We search 9 crystals that contain oxygen for one with a density of 4.056 g/cm³, give or take 0.200 g/cm³, running rev-vdW-DF2 in VASP for one candidate at a time. The table below gives the mean atomic mass, known in advance, for each candidate.

```
candidate  structure  mean atomic mass (u)
NiH2O2          C2/m                    19
WMoO4          P-6m2                    57
FeH2O2          C2/m                    18
GeSnCl2O2       P4mm                    49
CaCuSnO3        P4mm                    45
Fe2SeSO        P-6m2                    48
LaTaPb2O6       Pmm2                    83
ZnSn5O6         P4mm                    63
BaPbO2        Pmc2_1                    94
```

For crystals that contain oxygen, earlier results link a higher mean atomic mass to a higher density in most cases. That guides which candidate comes next. First candidate: ZnSn5O6. Its density comes out at 5.882 g/cm³. That is too high, so we move to a crystal with a lower mean atomic mass: CaCuSnO3, at 45 u. It gives 5.008 g/cm³. Linear estimate: a mean atomic mass of about 25 u. Nearest remaining candidate: NiH2O2 (19 u). Result: 4.035 g/cm³. That settles it. This crystal is the one sought, found after three runs.